# Mean nearest-neighbour distance of Mg2Zn2SeS3 (P3m1) as a function of thickness of a film with (11-20) faces

For Mg2Zn2SeS3 (P3m1), the thickness of a film with (11-20) faces is sought at which the mean nearest-neighbour distance equals 2.304 Å to within 0.002 Å. Each run uses PBEsol in the unnamed code. Calculations are available only at 3.9, 5.9, 7.9 and 9.9 Å.

A first calculation at 9.9 Å gives 2.342 Å. The value from the first run, at the end of the range, is too high. The search therefore continues on the one remaining side with 5.9 Å, which yields 2.329 Å. The last step went in the right direction but not far enough, so the next run is at 3.9 Å. It gives 2.303 Å. With this result inside the tolerance, the search is complete after three runs.